Setting the pressure to match a wanted mean nearest-neighbour distance for Ga4InAs5 (R3m)

At what pressure does Ga4InAs5 (R3m) reach a mean nearest-neighbour distance of 2.457 Å, to within 0.004 Å? To find out, we run PET-OMat-S calculations in UPET at several settings. The set of settings that can be run is fixed to 0, 2, 4 and 8 GPa.

Running at 0 GPa first, we obtain 2.505 Å. So far the value is too high, and pressure usually brings the atoms closer together. That points to 2 GPa as the next setting, and it gives 2.478 Å. A straight line through the last two runs reaches the target at about 3.6 GPa. The nearest available setting is 4 GPa, which gives 2.456 Å. The result falls within the tolerance, which completes the search.